The density of states near the Fermi level of HfWN2 (P-6m2) is to be brought to 0.57 states/eV per atom, within 0.02 states/eV per atom, by choosing the thickness of a film with (11-20) faces. PBE calculations in CP2K 2026.2 are used. Runs can be made at 4.4, 5.9, 7.4 and 8.8 Å only.

At 4.4 Å, the first result is 0.80 states/eV per atom.

A result that is too high at an extreme setting leaves settings on one side only. The search therefore continued with 7.4 Å. This run gave 0.56 states/eV per atom. This is within the tolerance, and the search ended.